# Locating a crystal with a given minimum direct gap among crystals of two elements

The task is to find, among 12 crystals of two elements, one with a minimum direct gap of 6.5 eV within 0.3 eV. Candidates are calculated one after another using HSE06 in VASP. Structural relaxation was done beforehand, with LDA.

For every candidate, the mean atomic mass is already known and is given in the following table.

\begin{tabular}{lr}
\hline
candidate & mean atomic mass (u) \\
\hline
SiC (wurtzite) & 20.05 \\
GeO2 (rutile) & 34.88 \\
HfO2 (P4\_2/nmc) & 70.16 \\
SiSn (Imm2) & 73.40 \\
TiO2 (Pbcn) & 26.62 \\
Cs2Te (antifluorite) & 131.14 \\
RbF (rock salt) & 52.23 \\
Bi2Se3 (Pnma) & 130.97 \\
SiO2 (P3\_221) & 20.03 \\
BeSe (zinc blende) & 43.99 \\
MoSi2 (P6\_222) & 50.71 \\
PbS (rock salt) & 119.63 \\
\hline
\end{tabular}

Earlier results for crystals of two elements show that those with a higher mean atomic mass mostly have a smaller minimum direct gap, and we use this to guide the choice.

For Bi2Se3, the first candidate, the calculated minimum direct gap is 1.4 eV.

Since the value is too low, we try RbF, whose mean atomic mass is lower at 52.23 u. The result is 8.3 eV.

A straight line through the last two results puts the target at a mean atomic mass of about 72.77 u. Of the remaining candidates, SiSn comes nearest (73.40 u), and it gives 0.3 eV.

To bring the value up, we pick a crystal with a lower mean atomic mass: HfO2, at 70.16 u. This gives 6.5 eV.

That matches the target of 6.5 eV within the tolerance, and the search is complete after four runs.